Using PBE in VASP 6.6.1, candidates from 8 crystals that contain selenium are calculated in turn to find an effective hole mass of 0.27 mₑ, within 0.02 mₑ.

Minimum direct gap of each candidate, from earlier calculations:

| candidate | minimum direct gap (eV) |
|---|---|
| NaGaSe2 (I4/mcm) | 1.69 |
| Mg5TeSe2S2 (R3m) | 1.34 |
| LaSeBr (Pnma) | 1.59 |
| MgZnSe2 (R3m) | 1.54 |
| NbTl3Se4 (I-43m) | 2.11 |
| Zn7HgSe4S4 (Pm) | 1.01 |
| Zr3HfSe8 (Amm2) | 0.47 |
| CdPb6Te5Se2 (R3m) | 1.06 |

In crystals that contain selenium, minimum direct gap is a useful guide, since earlier results mostly pair a larger minimum direct gap with a larger effective hole mass.

Starting with MgZnSe2: 0.32 mₑ. The value lies above the target. A smaller minimum direct gap is called for, and Mg5TeSe2S2, at 1.34 eV, gives 0.49 mₑ. For Mg5TeSe2S2 the value moved away from the target, against the rule of thumb. The minimum direct gap alone does not decide, and the search continues. Since the value is too high, CdPb6Te5Se2 is tried next for its smaller minimum direct gap of 1.06 eV. It gives 0.80 mₑ. Against the rule of thumb, CdPb6Te5Se2 moved the result away from the target. So the minimum direct gap is not the only factor. Searching on. Since the value is too high, Zr3HfSe8 is tried next for its smaller minimum direct gap of 0.47 eV. It gives 0.27 mₑ. Found after four runs: this crystal is within the tolerance of the target value.